Which biaxial strain in the (0001) plane gives ScZnInO4 (R3m) a minimum direct gap of 1.47 eV, within 0.01 eV? To find out, we calculate the minimum direct gap with LDA in CP2K 2026.2 at several settings. We did not relax the structures with the same method: that step had already been done with PBE. The choice is restricted to -1, 0, +1 and +2 %, since these are the only settings at which a run can be made.

The first run, at 0 %, gives 1.61 eV. We are above the target, and one run cannot show the way. A second run, at +1 %, gives 1.55 eV. By a straight-line estimate from the two latest runs, we need about +2.3 %. The closest setting is +2 %, which gives 1.47 eV. That is close enough to the target of 1.47 eV, so we stop.

The following table summarizes each run described so far, keeping the order in which they were made.

```
strain (%),minimum direct gap (eV)
0,1.61
1,1.55
2,1.47
```